### Screening crystals of space group R3m by maximum zone-centre phonon frequency without LO shift

We search 10 crystals of space group R3m for a maximum zone-centre phonon frequency without LO shift of 268.06 cm⁻¹, within 10.00 cm⁻¹. Each candidate is calculated in turn with MACE-MPA-0 in MACE.

The bulk modulus of each candidate is known from earlier calculations:

| candidate | bulk modulus (GPa) |
|---|---|
| GaCuO2 | 96.4 |
| Si6SnC | 73.6 |
| YInS2 | 28.9 |
| ZrTaSiC | 130.0 |
| Mg4CdTeS4 | 47.1 |
| AlIn4Sb5 | 41.7 |
| NbVSiC | 175.5 |
| Al4NiCu2 | 105.8 |
| GaIn4P5 | 68.1 |
| Zn4CdS5 | 65.0 |

In earlier results for crystals of space group R3m, bulk modulus and maximum zone-centre phonon frequency without LO shift mostly rise together. We pick candidates with this in mind.

1. The first candidate is Si6SnC. Its maximum zone-centre phonon frequency without LO shift comes out at 518.25 cm⁻¹.
2. The result exceeds the target. We move to YInS2, with a lower bulk modulus of 28.9 GPa, and get 255.48 cm⁻¹.
3. A linear estimate from the last two results gives a bulk modulus of about 31.0 GPa. The closest remaining candidate is AlIn4Sb5 (41.7 GPa), which gives 283.55 cm⁻¹.

The search stopped after three runs. According to the results and the search rule, the wanted bulk modulus lies between 28.9 GPa and 41.7 GPa. No untried candidate has a bulk modulus in this range. The closest result was 255.48 cm⁻¹, for YInS2.